To find a band gap of 2.113 eV within 0.100 eV among 10 crystals that contain tantalum, the candidates are calculated one by one with WC in GPAW. The geometries had been optimized with PBEsol prior to the calculations reported here.

Each candidate's mean atomic mass is known in advance and appears in the following table.

```
candidate,mean atomic mass (u)
TaAlO4 (P-4m2),45
TaCo2Rh (P4/mmm),100
Na3TaS4 (P-43m),47
Li7TaO6 (R3),23
LiTa2AgO6 (R3),57
Ta6AsP5 (P-62m),110
LaTaO4 (P-4m2),64
ZrTaCu (I4mm),112
Y3TaO7 (C222_1),51
Ti2TaVO8 (Pmm2),38
```

For crystals that contain tantalum, earlier results indicate that the mean atomic mass and the band gap mostly move in opposite directions: a higher mean atomic mass tends to accompany a smaller value of band gap. The choice of candidates follows this. Starting with TaAlO4, the band gap is found to be 3.018 eV. To bring the value down, the next candidate is LaTaO4, with a higher mean atomic mass of 64 u. Its result is 1.955 eV. A straight line through the last two results places the target at a mean atomic mass of about 61 u. Of the remaining candidates, LiTa2AgO6 comes closest with 57 u, and it gives 2.158 eV. The crystal therefore meets the requirement, and no further candidate is examined.